## Search for the biaxial strain in the (110) plane that gives AlAs (zinc blende) a target density

The question is at which biaxial strain in the (110) plane the density of AlAs (zinc blende) reaches 3.658 g/cm³, within 0.008 g/cm³. Calculations with r2SCAN in VASP answer it. Only the settings -1.6, -0.8, 0, +0.8 and +1.6 % are available for runs.

The first run is made at 0 %. It gives 3.701 g/cm³. The last result was too high. It follows from physics that stretching a crystal usually lowers its density. The search accordingly proceeds to +1.6 %. The run gives 3.616 g/cm³. The last two results define a straight line. It meets the target near +0.81 %. The next run is at +0.8 %, the nearest available setting, and gives 3.659 g/cm³. The setting +0.8 % gives 3.659 g/cm³. The target is met after three runs.